**Finding the biaxial strain in the (0001) plane that gives FeSn (P6/mmm) a chosen maximum atomic spin moment**

At what biaxial strain in the (0001) plane does the maximum atomic spin moment of FeSn (P6/mmm) come to 2.619 μB, within 0.008 μB? I answered this with r2SCAN calculations in VASP. The geometries come from an earlier relaxation with PBE. Only a fixed set of settings was available for the calculations, namely -1.2, 0, +1.2 and +2.4 %, so the answer has to be one of these.

The search began with a run at 0 %, giving 2.513 μB.

This is too low. One result is not enough to tell which way to move, so a second run was done at +2.4 %, and it gives 2.617 μB. The result is within the tolerance of the target, so the search finished after two runs.